Question: which of 13 crystals of two elements reaches an effective electron mass of 0.29 mₑ, within 0.01 mₑ? I compute candidates one by one using PBEsol in Elk. Before these calculations, all structures were relaxed with r2SCAN.

Earlier calculations give the band gap of each candidate:

| candidate | structure | band gap (eV) |
|---|---|---|
| GaN | zinc blende | 1.716 |
| SnC | zinc blende | 0.718 |
| BaS | rock salt | 2.105 |
| GeC | zinc blende | 1.525 |
| AlN | zinc blende | 3.191 |
| SiC | zinc blende | 1.244 |
| LiBr | rock salt | 4.867 |
| CsF | rock salt | 5.289 |
| CaS | rock salt | 2.246 |
| GeC | P6_3mc | 2.045 |
| CsI | CsCl type | 3.625 |
| SrS | rock salt | 2.372 |
| LiF | rock salt | 9.229 |

For crystals of two elements, earlier results show band gap and effective electron mass mostly rising together: a larger band gap usually means a larger effective electron mass. I pick candidates accordingly. Starting with LiF, I obtain 0.90 mₑ. The result is above the target. Next is GeC (P6_3mc), whose band gap is smaller at 2.045 eV. It gives 0.35 mₑ. Fitting a straight line to the last two results gives a band gap of about 1.261 eV. The nearest candidate left is SiC, at 1.244 eV, which gives 0.29 mₑ. This crystal meets the target, which ends the search after three runs.